What biaxial strain in the (001) plane gives HfGeO4 (Cmmm) the wanted minimum optical phonon frequency

Aim of these runs: find the biaxial strain in the (001) plane at which the minimum optical phonon frequency of HfGeO4 (Cmmm) comes to 122.24 cm⁻¹ within 3.00 cm⁻¹. Method: LDA, program: GPAW. My calculations are restricted to -1.5, 0, +1.5 and +3 %, so the answer has to come from those runs.

First run at -1.5 %: 93.57 cm⁻¹. The first run already sat at an end of the available settings and gave a value that is too low. Only one direction is left to try. I took 0 %, which gives 122.59 cm⁻¹. This is close enough to 122.24 cm⁻¹, and the search ends. Interpolated between the runs, the value would be exactly 122.24 cm⁻¹ at roughly -0.02 %.